For GaCuO2 (R-3m), the biaxial strain in the (0001) plane is to be found at which the minimum direct gap equals 1.538 eV within 0.008 eV. To this end, a series of calculations is performed in FLEUR with PBEsol. Runs were possible at -1, 0, +1 and +2 % only, and the discussion below is confined to these settings.

The search begins at 0 %, where the result is 1.640 eV. As the value exceeds the target and the direction of change is not yet known, a second run is carried out at +1 %. It gives 1.589 eV. The straight line defined by the last two results crosses the target at roughly +2.0 %. The run at +2 %, the nearest setting, gives 1.533 eV. The deviation from the target is within the tolerance. The search is accordingly complete after three runs.